Crystals that contain copper: looking for a given density of states near the Fermi level

Our goal is a density of states near the Fermi level of 0.38 states/eV per atom, within 0.01 states/eV per atom, among 10 crystals that contain copper. We run revPBE in FLEUR MaX-R8.1 on one candidate at a time. The geometries come from an earlier relaxation with PBE. Before starting, here is the mean atomic mass of every candidate, taken as known.

```
candidate  structure  mean atomic mass (u)
NiCu7           Cmmm                  62.9
CaCuS2        P4/mmm                  41.9
InCuO2          P4mm                  52.6
AlCu          P4/mmm                  45.3
Al2CuRh      Heusler                  55.1
Ni2CuSn         Cmcm                  74.9
AlCu         WC type                  45.3
ZnNiCu2       P4/mmm                  62.8
Cu2Rh         I4/mmm                  76.7
CoCu           P-3m1                  61.2
```

For crystals that contain copper, earlier results suggest that the mean atomic mass and the density of states near the Fermi level rise together: a higher mean atomic mass mostly means a higher density of states near the Fermi level. The choice of candidate follows this rule.

The search begins with CoCu. Its density of states near the Fermi level is 0.53 states/eV per atom. Too high. We pick InCuO2, whose mean atomic mass is lower at 52.6 u, and obtain 0.37 states/eV per atom. This crystal meets the target of 0.38 states/eV per atom within the tolerance, so we stop after two runs.